At which biaxial strain in the (100) plane does the strain normal to the plane of ZrHf2TiN4 (P2/m) reach 1.801 %, give or take 0.200 %? Calculations with PBEsol in VASP 6.6.1 can answer that. Runs are possible at -2, -1, +1 and +2 %, and at no other settings.

At +1 %, the first calculation comes out at -0.799 %.

The value so far is too low. Since a crystal that is stretched in a plane usually gets thinner across it, the next setting to try is -2 %, which gives 1.685 %. This meets the target of 1.801 % within the tolerance, so no further runs are needed. In all, the search took two runs.